The aim here is to find the pressure at which NaAgB2Se4 (I422) has a mean nearest-neighbour distance of 2.21 Å, to within 0.01 Å, using PET-OMAD-S in UPET. Runs are only possible at the following settings: 0, 2, 4 and 8 GPa.

The first run, at 0 GPa, gives 2.25 Å.

It is well established that pressure usually brings the atoms closer together. With the current value too high, the sensible next choice is 2 GPa, and it yields 2.24 Å.

From a linear estimate based on the last two runs, the target lies at about 8.0 GPa. Running at 8 GPa, the nearest available setting, yields 2.21 Å.

Since this lies within the tolerance, no further runs are needed.